The question is which of 11 crystals that contain tellurium has an effective hole mass of 0.18 mₑ, to within 0.04 mₑ. The effective hole mass is calculated for one candidate at a time with GPAW 26.7.0 at the LDA level. The calculations start from structures that had been relaxed with r2SCAN+D3(BJ).

The minimum direct gap of every candidate is already known from previous calculations. The values are as follows.

```
candidate,structure,minimum direct gap (eV)
In3TeSeS,Cm,0.4
Ga6Te2Se3S,Cm,0.7
WTeSe,P6_3mc,1.3
ScSb3Te2Se4,Cm,0.8
Ga4TeSe3,P2/m,0.5
TeI,C2/m,0.6
W2Mo2TeSe7,Pm,1.1
WMoTeS3,Pm,1.5
Mo2TeSe2S,Pm,1.0
TeCl,C2/m,0.7
Mo4TeSe4S3,P3m1,0.7
```

The choice is guided by earlier results for crystals that contain tellurium, in which the effective hole mass is mostly larger where the minimum direct gap is larger.

The calculation for TeCl, the first candidate, yields 1.60 mₑ. The next candidate, Ga4TeSe3, has a smaller minimum direct gap, namely 0.5 eV, since the last result was too high. Its value is 0.18 mₑ. This is the crystal that was sought, and the search ends after two runs.